Calculations with HSE06 in VASP are used to find, among 10 crystals that contain magnesium, one with an elastic constant C11 of 101.81 GPa within 6.00 GPa. Each calculation treats a single candidate. The volume per atom of each candidate is known from earlier calculations and is listed in the following table.

| candidate | structure | volume per atom (Å³) |
|---|---|---|
| CaMg2AsP | P3m1 | 22.39 |
| MgCdTe2 | P-4m2 | 34.48 |
| MgZrInIr | F-43m | 17.79 |
| MgSiAs2 | I-42d | 23.32 |
| MgSnAs2 | I-42d | 27.57 |
| MgZrAlIr | F-43m | 16.41 |
| LiMgAs | half-Heusler | 19.46 |
| MgAl2O4 | spinel | 9.42 |
| MgSiP2 | I-42d | 20.72 |
| Mg2InAgSe4 | I-42m | 27.20 |

Within crystals that contain magnesium, those with a larger volume per atom have in earlier results mostly shown a lower elastic constant C11. The next candidate is chosen with this in mind.

The first candidate is MgZrAlIr, whose elastic constant C11 comes out as 205.85 GPa.

The result exceeds the target. The next candidate is therefore Mg2InAgSe4, whose volume per atom is larger at 27.20 Å³. Its result is 62.32 GPa.

The last two results, connected by a straight line, point to a volume per atom of about 24.23 Å³. The next candidate is therefore MgSiAs2, whose volume per atom of 23.32 Å³ is closest. Its result is 107.59 GPa.

With this result the search among the crystals is complete, after three runs.